The question is at which biaxial strain in the (010) plane the density of TiSn3Se4S4 (C2/m) reaches 4.888 g/cm³, within 0.009 g/cm³. I answer it with PBEsol calculations in VASP. Only the following settings can be run: 0, +1, +2 and +3 %.

At 0 % the result is 4.948 g/cm³. The value so far is too high. Since stretching a crystal usually lowers its density, I moved to +1 %, which gave 4.885 g/cm³. That meets the target within tolerance. I ended the search after two runs.